### Finding the pressure at which ZrIr2MoSi2 (Pmc2_1) reaches a target lattice parameter a

The lattice parameter a of ZrIr2MoSi2 (Pmc2_1) should come to 3.860 Å, within 0.002 Å. Calculations in SIESTA with PBE show at which pressure this happens. Runs are possible only at 0, 2, 4 and 8 GPa.

Starting at 2 GPa, the calculation returns 3.871 Å.

With the value too high, the search turns to 8 GPa, because pressure usually shortens the lattice parameters. The run gives 3.838 Å.

By a straight line through the two latest runs, the target falls at about 4.0 GPa. The closest setting, 4 GPa, yields 3.859 Å.

With this result inside the tolerance, the search ends. It takes three runs in all.